I have 14 crystals of four elements to choose from and want one with an effective hole mass of 0.5 mₑ, within 0.1 mₑ. The effective hole mass is calculated with PBE in CP2K, candidate by candidate. All structures come from an earlier relaxation with PBEsol. For each candidate, the minimum direct gap is known from earlier calculations and is given here.

| candidate | structure | minimum direct gap (eV) |
|---|---|---|
| Zn2In2CdO6 | R3m | 0.42 |
| CaInTlN2 | Cm | 0.35 |
| YSc3Ga2N6 | Cm | 2.01 |
| GaInSn2O6 | R3 | 1.49 |
| Zr2TiSiO8 | C2/m | 1.50 |
| Sn2Pb4Bi2O13 | Imm2 | 1.42 |
| Ti2SiSnO8 | Cmm2 | 1.61 |
| NbPb2SbO6 | Amm2 | 2.14 |
| LuScTa2O8 | P2 | 4.12 |
| Ba3CaNb2O9 | P6_3/mmc | 3.23 |
| ZnCd6Te6S | Cm | 0.68 |
| TiGe2SnO6 | P4/mmm | 1.97 |
| Li4YNbN4 | P2/m | 1.05 |
| Al2Ga3InN6 | P3m1 | 1.09 |

Earlier results on crystals of four elements link a larger minimum direct gap to a larger effective hole mass in most cases, and I rely on that when picking candidates. I begin the search with Ba3CaNb2O9 and obtain an effective hole mass of 2.4 mₑ. Since the value is too high, I choose a crystal with a smaller minimum direct gap, namely Zn2In2CdO6 at 0.42 eV. Its result is 1.0 mₑ. To bring the value down, I go to a crystal with a smaller minimum direct gap: CaInTlN2 (0.35 eV). It gives 0.5 mₑ. This is the crystal I was looking for, so the search ends here.